## Finding the pressure that gives In2SbP (R3m) a chosen volume per atom

PBEsol calculations in CP2K are used to find the pressure at which the volume per atom of In2SbP (R3m) equals 26.9 Å³ to within 0.2 Å³. Runs are available at 0, 2, 4, 6 and 8 GPa and at no other settings.

The search opens with a run at 0 GPa, which gives 30.5 Å³.

The value obtained so far is too high. Since pressure lowers the volume per atom, the next run uses 2 GPa, which gives 29.4 Å³.

Fitting a straight line through the last two runs, we expect the target near 6.5 GPa. The closest setting available is 6 GPa, and there the result is 27.7 Å³.

From the last two results, a linear estimate places the target at roughly 7.9 GPa. The run at 8 GPa, the nearest available setting, yields 27.0 Å³.

This is within the tolerance, so the search is complete.